## Screening of crystals that contain phosphorus for minimum direct gap

Calculations with PBEsol+D3(BJ) in Quantum ESPRESSO, made for one candidate at a time, are used to identify which of 12 crystals that contain phosphorus has a minimum direct gap of 1.03 eV, within 0.05 eV. For the relaxation of the structures, which was done first, PBEsol was used. Known values of the mean atomic mass for all candidates appear in the table below.

| candidate | structure | mean atomic mass (u) |
|---|---|---|
| Al6As5P | P3m1 | 47.29 |
| Al7SbAs5P | R3m | 51.16 |
| AlGaInP3 | Cm | 50.74 |
| CaZn2P2 | P-3m1 | 46.56 |
| AlP | zinc blende | 28.98 |
| AlGaInP3 | P3m1 | 50.74 |
| CaCd2P2 | P-3m1 | 65.37 |
| GaP | zinc blende | 50.35 |
| Ga6As5P | P3m1 | 68.66 |
| AlBSbP | P3m1 | 47.63 |
| CaBe2P2 | P-3m1 | 24.01 |
| AlGa2P3 | I-4m2 | 43.23 |

Earlier results for crystals that contain phosphorus show that those with a higher mean atomic mass mostly have a smaller minimum direct gap, and this guides the choice.

First in line is AlP. Its calculated minimum direct gap is 3.12 eV. This is too high, so a crystal with a higher mean atomic mass comes next: Ga6As5P, whose mean atomic mass is 68.66 u. It gives 0.58 eV. A straight line through the last two results places the target at a mean atomic mass of about 61.63 u. Of the remaining candidates, CaCd2P2 comes closest (65.37 u), and it gives 0.85 eV. The value is below the target. Moving to a lower mean atomic mass, the search turns to Al7SbAs5P (51.16 u), which gives 0.69 eV. With Al7SbAs5P, the value moves away from the target despite the rule of thumb, so the mean atomic mass cannot be all that counts. The search proceeds. Since the result falls short of the target, the next candidate is CaZn2P2, with a lower mean atomic mass of 46.56 u. Its result is 1.01 eV. In total five runs were needed to find the crystal that was looked for.